Finding the biaxial strain in the (001) plane that gives ZnHgPI (Pmm2) the wanted mean nearest-neighbour distance

Using PBEsol in GPAW, I search for the biaxial strain in the (001) plane at which the mean nearest-neighbour distance of ZnHgPI (Pmm2) equals 2.447 Å, within 0.002 Å. The settings at which I am able to carry out runs are -2, -1, 0, +1 and +2 %.

I start with a run at −1 % and obtain 2.456 Å.

My result is too high at this point. Since stretching a crystal usually moves its atoms apart, the next setting should be −2 %. It gives 2.448 Å.

This result lies within the tolerance of the target value, so no further run is needed.